For Ge2SiN4 (Cc), the pressure giving a volume per atom of 10.296 Å³ within 0.030 Å³ is sought by calculation (PET-MAD-S 1.6, UPET 0.3.1). Available settings for the runs: 0, 4, 8 and 16 GPa. No other values can be run.

First run at 0 GPa: 10.635 Å³. Current value: too high. Since pressure lowers the volume per atom, the next setting is 4 GPa. Result: 10.460 Å³. A linear estimate gives about 7.7 GPa. Run at 8 GPa, nearest possible: 10.297 Å³. The target was 10.296 Å³, and this result is within tolerance. Done.